Calculations with PBEsol, run in GPAW 26.7.0, are used here to find the pressure that brings the lattice parameter a of Sr2CeSnO6 (P4/mmm) to 5.92 Å within 0.01 Å. The search is confined to 0, 3, 6 and 9 GPa, as these are the only settings at which runs can be made.

Starting at 0 GPa, the calculation gives 5.96 Å. The result so far is too high, and physics points the way: pressure usually shortens the lattice parameters. Moving accordingly to 6 GPa gives 5.88 Å. The last two points, joined by a straight line, suggest about 3.0 GPa. Taking the nearest setting, 3 GPa, the result is 5.92 Å. This lands close enough to the target of 5.92 Å, and the search stops there.